### Matching a target mean nearest-neighbour distance among crystals that contain manganese

The question was which of 10 crystals that contain manganese had a mean nearest-neighbour distance of 2.5496 Å, within 0.0200 Å. The mean nearest-neighbour distance was calculated for one candidate at a time with r2SCAN in the unnamed plane-wave code. The mean atomic mass was already known for each candidate and is listed below.

| candidate | structure | mean atomic mass (u) |
|---|---|---|
| MnAuSb | I-4m2 | 124.6 |
| Mn5C2 | C2/c | 42.7 |
| Mn3Ir | P6_3/mmc | 89.3 |
| MnNi2Ge | Heusler | 61.2 |
| MnCoNi4Pt2Mo8 | I4/mmm | 94.2 |
| MnCuAgSnSe4 | I-4 | 82.6 |
| La2MnCdO6 | R-3 | 54.1 |
| MnNi4Ge3 | Im-3m | 63.4 |
| MnFe4Co6Ni4Pd | Fmmm | 60.8 |
| Mn2CdReGe2 | Cccm | 92.3 |

For crystals that contain manganese, earlier results indicated that the mean nearest-neighbour distance was mostly larger where the mean atomic mass was higher. This rule guided the search.

1. The calculation for MnCoNi4Pt2Mo8, the starting candidate, gave 2.6149 Å.
2. The value lay above the target, so Mn3Ir, with a lower mean atomic mass (89.3 u), followed. It gave 2.4327 Å.
3. A candidate with a higher mean atomic mass was needed because the result was too low. Mn2CdReGe2, with 92.3 u, gave 2.5842 Å.

The search stopped at this point. Its guiding rule, applied to the results obtained so far, pointed to a mean atomic mass between 89.3 u and 92.3 u. No untried candidate had a mean atomic mass in that interval. The nearest value found was 2.5842 Å, for Mn2CdReGe2.